Calculations with PBEsol in the unnamed plane-wave code, done one candidate at a time, are used to find which of 10 crystals of space group Imm2 has a transverse speed of sound of 2.739 km/s within 0.100 km/s.

From earlier calculations, the mean nearest-neighbour distance of every candidate is already known:

```
candidate	mean nearest-neighbour distance (Å)
GaIn2Bi3	2.7982
Cu2GeTe3	2.5444
Na3LiAgBr2Cl3	2.7474
AlGa2AsP2	2.3716
Al2Ga2InAs5	2.4750
Al2Ga2InP5	2.3830
SiGe3Sn2	2.4821
LiIn2BiSeS	2.5761
Al2Ga2InN5	1.9464
Sc3GaInN5	2.1845
```

Among crystals of space group Imm2, a larger mean nearest-neighbour distance has mostly gone with a lower transverse speed of sound in earlier results, and the search uses this to choose.

For Cu2GeTe3, the first candidate, the calculation gives 1.954 km/s.

The value is below the target. A candidate with a smaller mean nearest-neighbour distance, AlGa2AsP2 at 2.3716 Å, gives 3.445 km/s.

On a straight line through the previous two results, the target falls at a mean nearest-neighbour distance of about 2.4534 Å. Next is Al2Ga2InAs5 (2.4750 Å), giving 2.801 km/s.

This crystal matches the target of 2.739 km/s and is the one that was looked for. The search ends after three runs.